The question is at which pressure the volume per atom of ZrPtSe4 (P2/m) reaches 22.831 Å³, within 0.060 Å³. It is answered by calculations with r2SCAN+D3(BJ) in VASP. At settings other than 0, 0.5, 1, 1.5 and 2 GPa, no runs could be done.

A first run is made at 1.5 GPa. It gives 22.448 Å³.

The current result is too low, and pressure lowers the volume per atom. This fixes the side on which the next setting is chosen. At 0.5 GPa the calculation gives 23.024 Å³.

Drawing a straight line through the two most recent results gives an estimate of about 0.84 GPa. At the nearest available setting, 1 GPa, the value is 22.719 Å³.

No available setting meets the tolerance. The target of 22.831 Å³ lies between the results for the neighbouring settings 0.5 GPa and 1 GPa, of which 1 GPa comes closer, at 22.719 Å³. A straight line through the two results reaches the target near 0.82 GPa.